**Adjusting the biaxial strain in the (001) plane to set the volume per atom of SnSiO4 (Cmmm)**

Using PBEsol in VASP 6.6.1, we look for the biaxial strain in the (001) plane that gives SnSiO4 (Cmmm) a volume per atom of 10.18 Å³, within 0.02 Å³. For this question the available settings are 0, +0.8, +1.6 and +2.4 %, and the answer must be drawn from among them.

The search starts at +2.4 %, where the calculation gives 10.28 Å³. It helps here to recall that stretching a crystal usually gives it more volume. The value obtained so far is too high, so the next run uses +0.8 %, on the side this indicates, and yields 10.06 Å³.

By a linear estimate from the two latest runs the target lies at about +1.67 %, so the next run is made at +1.6 %, the nearest setting available. It gives 10.17 Å³. With this result inside the tolerance, the search is complete. It took three runs.

The following table summarizes the runs just described, listed in the order in which they were made.

| strain (%) | volume per atom (Å³) |
|---|---|
| 2.4 | 10.28 |
| 0.8 | 10.06 |
| 1.6 | 10.17 |